At which pressure does the band gap of GaP (R-3m) come to 0.555 eV, within 0.008 eV? This is determined with LDA in VASP. No settings other than 0, 4, 8 and 12 GPa were considered in the runs.

A first run at 0 GPa gives 0.657 eV.

The first run was made at the extreme setting and gave a value that is too high, so only settings on one side remain. The next run, at 8 GPa, gives 0.555 eV. This result lies within the tolerance, so no further runs are made.